Which of 11 films that contain scandium has a surface energy of 0.5 J/m², within 0.1 J/m²? The surface energy is calculated with PET-OMat-S in UPET, one candidate at a time. Earlier calculations give the mean nearest-neighbour distance for every candidate, as listed below.

```
candidate        crystal structure    film  mean nearest-neighbour distance (Å)
Sc2Te2Se(11-20)              P-6m2   6.5 Å                                2.706
Sc2Ni2Sn(100)               P4/mbm  10.7 Å                                2.594
ScWO4(010)                    Cmmm  13.9 Å                                2.002
ScVC2(11-20)                  R-3m   6.1 Å                                1.993
ScNi2Si2(100)               I4/mmm   3.8 Å                                2.310
Sc3CoC4(100)                  Immm   6.8 Å                                1.824
YSc3In2N6(100)                C2/m   9.8 Å                                2.152
ScHfCu2(110)                P4/mmm   6.8 Å                                2.704
Sc4AlN5(100)                  I4/m  13.9 Å                                2.108
Sc2GeTe4(100)                I-4m2  14.6 Å                                2.834
Sc5InN6(100)                  C2/m   9.5 Å                                2.138
```

Earlier data on films that contain scandium show a tendency that helps here. Those with a larger mean nearest-neighbour distance mostly have a lower surface energy, and the next candidate is chosen accordingly.

The first candidate is Sc2Ni2Sn(100), with a surface energy of 1.3 J/m². The value is too high. A larger mean nearest-neighbour distance should help, so Sc2GeTe4(100) (2.834 Å) is next. Its result is 0.2 J/m². A linear estimate from the last two results places the target near a mean nearest-neighbour distance of 2.769 Å. The closest remaining candidate is Sc2Te2Se(11-20), at 2.706 Å. It gives 0.5 J/m². The search ends with this crystal, after three runs.